For MgSnN2 (P3m1), the share of Sn replaced by Si is sought that brings the density to 4.6 g/cm³, within 0.1 g/cm³, using PET-OMat-S+D3(BJ) calculations in UPET 0.3.1. No setting other than 0, 33.3, 66.7 and 100 % can be run.

Starting at 0 %, the value is 5.0 g/cm³. The opening run, at an extreme setting, gave too high a value. That leaves settings on a single side. Next is 33.3 %, with a result of 4.6 g/cm³. This is within the tolerance, so the search ends.